Calculations with Tersoff in LAMMPS are carried out at several values of the biaxial strain in the (010) plane until the mean nearest-neighbour distance of SiGe7 (Cm) lies within 0.0030 Å of 2.4393 Å. Results can be obtained at -2, -1, 0, +1 and +2 % and at no other setting.

The initial run is made at 0 % and gives 2.4250 Å.

The last value was too low, and stretching a crystal usually moves its atoms apart. Accordingly, +1 % is tried next and yields 2.4380 Å. This falls within the tolerance of the target, so the search ends.